**Searching crystals that contain magnesium for a given formation energy**

Among 12 crystals that contain magnesium, we look for one with a formation energy within 0.0900 eV/atom of -2.4270 eV/atom. Calculations with SevenNet-l3i5+D3(BJ) in SevenNet 0.13.0 are run for one candidate at a time.

From earlier calculations we know the volume per atom of each candidate. These values are collected below.

```
candidate,volume per atom (Å³)
Mg3ZnF8 (Immm),11.3
Mg2ZnO3 (P2_1/m),9.5
Mg3CdO4 (P-43m),13.0
Mg3ZnO4 (P4/mmm),9.5
MgZn5O6 (R3),12.1
MgZnHgTe3 (C222_1),32.1
MgCd4O5 (R3m),15.8
Mg2PI (R3m),28.2
MgHgTeSe (R3m),31.0
Mg2GeSnO6 (R3),10.5
Mg3Bi2S2Cl8 (C2/m),24.6
MgO (rock salt),9.3
```

Among crystals that contain magnesium, a larger volume per atom mostly goes with a higher formation energy, according to earlier results. We use this to choose the next candidate.

For the first candidate, MgHgTeSe, the calculation gives -0.5200 eV/atom. The value exceeds the target, which points to a crystal with a smaller volume per atom. MgZn5O6 has 12.1 Å³, and its calculation gives -1.6615 eV/atom. This is too high, so the next candidate should have a smaller volume per atom: MgO, with 9.3 Å³. It gives -2.8398 eV/atom. A straight line through the last two results puts the target at a volume per atom of about 10.3 Å³. Among the remaining candidates, Mg2GeSnO6 comes nearest, with 10.5 Å³, and gives -2.1697 eV/atom. Too high. A smaller volume per atom should help, so the next candidate is Mg2ZnO3, with a volume per atom of 9.5 Å³. It gives -2.3498 eV/atom. This crystal meets the target of -2.4270 eV/atom within the tolerance, so it is the one we wanted.